The question is which biaxial strain in the (0001) plane brings the minimum direct gap of MgZnSe2 (R3m) to 1.66 eV, with a tolerance of 0.01 eV. It is answered with LDA calculations in SIESTA. The available settings are limited to -0.75, 0, +0.75 and +1.5 %.

The first run, at -0.75 %, gives 1.79 eV.

The first run used the setting at one end of the range. Its value was too high. Only settings on one side are left, so +0.75 % is next. It gives 1.66 eV.

This run is within the tolerance. No further settings are tried.